Matching a target density within crystals with the rock-salt structure that contain nitrogen

The question is which of 15 crystals with the rock-salt structure that contain nitrogen has a density of 5.2 g/cm³, within 0.4 g/cm³. The density is calculated with MACE-MPA-0 in MACE 0.3.16, one candidate at a time. The mean atomic mass is available for all candidates. The table shows it.

| candidate | mean atomic mass (u) |
|---|---|
| YN | 51 |
| AlN | 20 |
| TaN | 97 |
| GaN | 42 |
| NbN | 53 |
| GdN | 86 |
| LuN | 94 |
| LaN | 76 |
| ZrN | 53 |
| SnN | 66 |
| CrN | 33 |
| TiN | 31 |
| WN | 99 |
| VN | 32 |
| FeN | 35 |

The choice of candidates relies on earlier results for crystals with the rock-salt structure that contain nitrogen. There, the density mostly rises with the mean atomic mass. Those with a higher mean atomic mass mostly have a higher density.

First, YN is tried. Its density is 5.8 g/cm³. Too high. The next pick is FeN, whose mean atomic mass is lower, at 35 u. It gives 6.8 g/cm³. The step to FeN went the wrong way. The mean atomic mass is therefore not the only factor. Since the value is too high, AlN follows. Its mean atomic mass of 20 u is lower. The calculation gives 4.1 g/cm³. The last two results define a straight line. It reaches the target near a mean atomic mass of 26 u. TiN is the nearest candidate left, at 31 u. It gives 5.4 g/cm³. Its value meets the target of 5.2 g/cm³ within the tolerance. The search stops with this crystal.